Screening of crystals that contain gallium for a given transverse speed of sound

Calculations with r2SCAN in VASP 6.6.1 are made for one candidate at a time to find which of 9 crystals that contain gallium has a transverse speed of sound of 2.823 km/s to within 0.080 km/s. Starting point: mean nearest-neighbour distance per candidate, from earlier calculations.

| candidate | mean nearest-neighbour distance (Å) |
|---|---|
| Ga2CdPbAs4 (I-42m) | 2.5322 |
| ScAlGaN3 (P3m1) | 2.1089 |
| Ga4SbAs3 (P6_3mc) | 2.4825 |
| GaB2As3 (P3m1) | 2.1290 |
| GaIn3N4 (Pm-3m) | 2.2888 |
| AgGaS2 (I-42d) | 2.3532 |
| Ga5InAs6 (P3m1) | 2.4628 |
| GaIn2Sb3 (P3m1) | 2.7490 |
| GaAl3As4 (P-43m) | 2.4563 |

The choice of candidates follows a trend seen earlier for crystals that contain gallium. Where the mean nearest-neighbour distance is larger, the transverse speed of sound is mostly lower.

1. The first candidate is ScAlGaN3. Its transverse speed of sound comes out as 5.341 km/s.
2. This is too high, so a crystal with a larger mean nearest-neighbour distance is next: Ga2CdPbAs4, with 2.5322 Å. It gives 2.261 km/s.
3. By a linear estimate the target corresponds to a mean nearest-neighbour distance of about 2.4550 Å. The nearest remaining candidate, GaAl3As4 (2.4563 Å), gives 3.336 km/s.
4. The last two results, joined by a straight line, point to a mean nearest-neighbour distance of roughly 2.4925 Å. Next: Ga4SbAs3 (2.4825 Å), result 2.826 km/s.

The value agrees with 2.823 km/s within tolerance, which identifies this crystal as the one being searched for.